The task is to determine at which strain along [100] under uniaxial stress the band gap of RuP2 (Pnnm) comes to 0.45 eV within 0.01 eV. Each run is an LDA calculation in FLEUR. We start from structures that had already been relaxed with r2SCAN. Only the settings 0, +1, +2 and +3 % are open to calculation, so the search proceeds over this list alone.

The first run, at +1 %, gives 0.40 eV. That lies too low, but with only one result we cannot yet tell which way to move. A second run at +2 % gives 0.34 eV. If the last two results are joined by a straight line, the target falls at about +0.2 %. We calculate at 0 %, the available setting nearest to it, and get 0.45 eV. That is close enough to 0.45 eV to meet the tolerance, and the search is therefore finished.